## Searching crystals that contain ruthenium for a crystal of given Sommerfeld coefficient

Out of 12 crystals that contain ruthenium, which has a Sommerfeld coefficient of 5.3 mJ/(K²·mol of atoms), within 0.1 mJ/(K²·mol of atoms)? I computed candidates one after another with PBEsol+DMFT in w2dynamics 1.1.5 on the bands of Quantum ESPRESSO 7.5. All structures had been relaxed with r2SCAN before these runs. DMFT describes the paramagnet at 600 K. Each candidate's quasiparticle mass enhancement, from earlier calculations:

| candidate | mass enhancement |
|---|---|
| Al8Pt7Ru (Pm-3m) | 1.072 |
| Nb2Ru (I4/mmm) | 1.154 |
| IrRu (WC type) | 1.114 |
| RuSi (Pnma) | 1.148 |
| Ta2VRu2N5 (P-6m2) | 1.244 |
| TaRuN (P4/nmm) | 1.224 |
| Ba2LiRuO6 (Fm-3m) | 1.225 |
| Al4RuOs (Pmc2_1) | 1.053 |
| Al2Ru (antifluorite) | 1.086 |
| GaRu3 (Cu3Au type) | 1.360 |
| Al3CuRu2 (P4/mmm) | 1.082 |
| IrRu (C2/m) | 1.107 |

Among crystals that contain ruthenium, those with a larger quasiparticle mass enhancement have mostly had a larger Sommerfeld coefficient in earlier results. That guides which candidate to try.

The first candidate is IrRu (C2/m), with a Sommerfeld coefficient of 2.3 mJ/(K²·mol of atoms).

As the value fell short of the target, GaRu3, whose quasiparticle mass enhancement is larger at 1.360, was calculated next and gave 5.3 mJ/(K²·mol of atoms).

This crystal fits, so the search stops.